You vary the pressure for Al10WMo (P312) until its volume per atom comes to 14.1 Å³ within 0.1 Å³. The calculations run in the unnamed plane-wave code with RPBE+SOC. Only the settings 0, 4, 8 and 16 GPa are available for runs.

You start at 0 GPa and obtain 15.7 Å³. The current value is too high. From physics we know that pressure lowers the volume per atom, so 8 GPa is the sensible next choice. It yields 14.8 Å³. Drawing a straight line through the last two results puts the target near 14.2 GPa. The run at 16 GPa, the nearest setting, gives 14.1 Å³. The value is within the tolerance, and the search ends after three runs.

All runs from the steps above appear in the next table, in the order in which they were made.

```json
[
  {"pressure (GPa)": 0, "volume per atom (Å³)": 15.7},
  {"pressure (GPa)": 8, "volume per atom (Å³)": 14.8},
  {"pressure (GPa)": 16, "volume per atom (Å³)": 14.1}
]
```